Screening of indium-doped crystals for a target maximum gap near the Fermi level

It is to be found which of 11 indium-doped crystals reaches a maximum gap near the Fermi level of 3.93 eV to within 0.10 eV. For this, r2SCAN calculations in VASP 6.6.1 are run on one candidate at a time. Earlier calculations provide the distance to the site's neighbours of every candidate, as shown below.

| candidate | crystal structure | defect | mean distance to neighbours (Å) |
|---|---|---|---|
| Ga6As5P | P3m1 | In-doped, cell of 36 atoms | 2.5712 |
| Al2CdSnO6 | P-3m1 | In-doped, cell of 40 atoms | 2.1645 |
| ScTaSi2O8 | I-4m2 | In-doped, cell of 36 atoms | 1.9557 |
| SiGe | Pmma | In-doped, cell of 32 atoms | 2.5532 |
| BeTeO4 | I-4 | In-doped, cell of 30 atoms | 2.0561 |
| Si7Ge4Sn | Cm | In-doped, cell of 36 atoms | 2.5335 |
| Cd4Se3S | P-43m | In-doped, cell of 32 atoms | 2.6221 |
| MgScGaO4 | R3m | In-doped, cell of 28 atoms | 2.0826 |
| MgZnO2 | P4/mmm | In-doped, cell of 32 atoms | 2.2030 |
| Li4Zn4As3P | P-43m | In-doped, cell of 24 atoms | 2.6728 |
| AlBiO3 | R3c | In-doped, cell of 40 atoms | 2.1138 |

For indium-doped crystals, it is known from earlier results that a larger distance to the site's neighbours mostly goes with a smaller maximum gap near the Fermi level. Candidates are chosen with this in mind.

A first calculation was made for In-doped Li4Zn4As3P, giving 1.02 eV. The value is too low. The search moves to a smaller distance to the site's neighbours. For In-doped AlBiO3, with 2.1138 Å, the result is 3.25 eV. Since the result was too low, In-doped ScTaSi2O8 was chosen next for its smaller distance to the site's neighbours of 1.9557 Å. A value of 3.93 eV was obtained. This is the crystal that was looked for, and no further candidates are examined. In total, three runs were required.